ZnBe3Te2S2 (R3m): finding the thickness of a film with (11-20) faces that gives the wanted mean nearest-neighbour distance

At what thickness of a film with (11-20) faces does the mean nearest-neighbour distance of ZnBe3Te2S2 (R3m) reach 2.1729 Å, within 0.0020 Å? We answer this with PBE calculations in the unnamed plane-wave code. Pick from 3.8, 5.8, 7.7 and 9.6 Å. Those are the only settings we can run.

At 7.7 Å, the first run gives 2.2136 Å.

That is too high. One run does not tell us which way to go, so we try a second setting, 9.6 Å. It gives 2.2231 Å.

This step took us further from the target. The next setting is 5.8 Å, on the other side. There we get 2.2096 Å.

That step went the right way, but not far enough. The next run is at 3.8 Å, further on. It gives 2.1733 Å.

Good, that is within the tolerance. No more runs are needed.

For reference, the table collects every run described so far. They appear in the order they were made.

\begin{tabular}{lr}
\hline
thickness (Å) & mean nearest-neighbour distance (Å) \\
\hline
7.7 & 2.2136 \\
9.6 & 2.2231 \\
5.8 & 2.2096 \\
3.8 & 2.1733 \\
\hline
\end{tabular}